For Fe3OsB4 (Pm), we look for the share of Fe replaced by Ni that gives a density of states near the Fermi level of 0.44 states/eV per atom, accepting a deviation of 0.02 states/eV per atom. The runs are done with VASP 6.6.1 at the PBE level. In this protocol, the allowed settings are fixed to 0, 33.3, 66.7 and 100 %. Intermediate settings cannot be run.

Run 1 is made at 100 %. Result: 0.37 states/eV per atom.

The first run used a setting at one end of the available range, and its result came out too low. Only settings on one side are left to try, so the next run uses 33.3 %. It gives 0.59 states/eV per atom.

Drawing a straight line through the last two results, we expect the target near 79 %. The closest setting we can use is 66.7 %. It gives 0.43 states/eV per atom.

That is close enough to the target, and no further run is needed.